Here's the question. At what strain along [1-100] under uniaxial stress does the band gap of Ge5SnN8 (R-3m) reach 0.89 eV, within 0.01 eV? We answer it with PBE calculations in GPAW. Runs are possible at -1, 0, +1 and +2 %. That's the full list.

Let's begin at 0 %. We get 1.03 eV.

The value is too high. To see which way it moves, we need a second run. At -1 % it's 1.04 eV.

Oops, further off than before. We go the other way, to +1 %. It gives 0.96 eV.

Put a straight line through those two points. The target sits at roughly +2.7 %. We run +2 %, the nearest setting, and get 0.89 eV.

That is within the tolerance. We stop here.